Goal: a longitudinal speed of sound of 2.640 km/s, within 0.200 km/s, among 14 crystals of four elements. The longitudinal speed of sound comes from PET-OMAD-S calculations in UPET 0.3.1, one candidate at a time. Earlier calculations already give the mean nearest-neighbour distance for every candidate. These values are collected in the following table.

| candidate | structure | mean nearest-neighbour distance (Å) |
|---|---|---|
| HfTaNb2C2 | P3m1 | 2.195 |
| GaIn4BAs6 | Cm | 2.427 |
| Mg3ZnGe2O8 | R-3m | 1.870 |
| Bi3SbTe3Se3 | Cm | 2.931 |
| MgSnB2O6 | R-3 | 1.523 |
| HfTiCN | P4/mmm | 2.196 |
| Cd4Te2SeS | R3m | 2.653 |
| YSc2GaN4 | R3m | 2.235 |
| YSc2AlN4 | P4/mmm | 2.093 |
| ZnCu2GeSe4 | I-42m | 2.386 |
| CaMgMo2N6 | Cm | 1.811 |
| HfTaCN | P4/mmm | 2.229 |
| Ga2In3As4P | Imm2 | 2.527 |
| YMg2PC | P4mm | 2.301 |

The choice is guided by earlier results for crystals of four elements. In these, crystals with a larger mean nearest-neighbour distance mostly have a lower longitudinal speed of sound.

I start with Mg3ZnGe2O8, which gives 7.824 km/s.

Since the value is too high, a larger mean nearest-neighbour distance is needed. Bi3SbTe3Se3 has 2.931 Å and gives 2.671 km/s.

This is the crystal that was looked for, so the search ends here.